Candidates for a target electron affinity among films with (11-20) faces

Among 8 films with (11-20) faces, one with an electron affinity of 3.749 eV, within 0.030 eV, is sought. Calculations use PBEsol in GPAW, one candidate per run.

Known band gaps of the candidates, from earlier calculations, are as follows.

\begin{tabular}{lrrr}
\hline
candidate & crystal structure & film & band gap (eV) \\
\hline
ZrSiC2(11-20) & P6\_3mc & 5.0 Å & 0.16 \\
KBiS2(11-20) & R-3m & 6.1 Å & 0.79 \\
Y2SO2(11-20) & P-3m1 & 7.5 Å & 2.56 \\
Hf2NiPtGe2(11-20) & R3m & 4.2 Å & 0.25 \\
SnPbTe2(11-20) & R-3m & 4.5 Å & 0.80 \\
Pb3Se2S(11-20) & P-3m1 & 4.3 Å & 1.56 \\
AlInSbAs(11-20) & P3m1 & 8.7 Å & 1.19 \\
MnCdTeSe(11-20) & R3m & 8.7 Å & 0.26 \\
\hline
\end{tabular}

Guide for films with (11-20) faces: a larger band gap mostly means a smaller electron affinity, according to earlier results.

First run: Pb3Se2S(11-20), giving 3.239 eV. The last value is too low. Moving to a smaller band gap, the next candidate is SnPbTe2(11-20), with 0.80 eV. It gives 3.744 eV. This is the crystal sought, and the search ends.